ZnPt (P4/mmm): the biaxial strain in the (001) plane required for a given strain normal to the plane

The question was at which biaxial strain in the (001) plane the strain normal to the plane of ZnPt (P4/mmm) reaches -2.92 %, within 0.30 %. It was answered by calculations with PBE in VASP. Runs can only be carried out at the following settings: -2, -1, +1 and +2 %.

A first run was made at -1 % and gave 1.46 %.

Because the result so far was too high and a crystal that is stretched in a plane usually gets thinner across it, +2 % was chosen next. It gave -2.94 %.

With this result the target of -2.92 % is reached within the tolerance, and the search was ended after two runs.

An interpolation between the runs places exactly -2.92 % at about +1.99 %.